The target is a density of 7.813 g/cm³ for YCo2 (cubic Laves), within 0.010 g/cm³, and the setting to find is the biaxial strain in the (111) plane. The runs used PBEsol in VASP. The available settings for runs are -1.6, -0.8, 0, +0.8 and +1.6 %, and no others.

At 0 %, the first run gives 7.864 g/cm³. The value so far is too high. Since stretching a crystal usually lowers its density, the next run was +1.6 %, which gave 7.752 g/cm³. A straight line through the last two runs reaches the target at about +0.73 %. The nearest available setting is +0.8 %, which gives 7.808 g/cm³. That is within the tolerance of the target, so the search ends here.